**Finding the share of N replaced by Ge at which NbN (I4_1md) reaches a target lattice parameter c**

We look for the share of N replaced by Ge that brings the lattice parameter c of NbN (I4_1md) to 10.317 Å (tolerance 0.030 Å), using LDA in VASP 6.6.1. Runs are possible only at 0, 5.56, 10 and 25 %.

The first run, at 0 %, gives 10.193 Å. The opening run takes an extreme setting. Its value comes out too low, so only the settings on one side stay in play. Next is 10 %, which gives 10.407 Å. A linear estimate places the target at about 5.8 %. Since 5.56 % is the nearest available setting, the next run uses it and gives 10.312 Å. This meets the target of 10.317 Å within the tolerance, and the search stops.

In order of execution, the runs are as follows.

| share replaced (%) | c (Å) |
|---|---|
| 0 | 10.193 |
| 10 | 10.407 |
| 5.56 | 10.312 |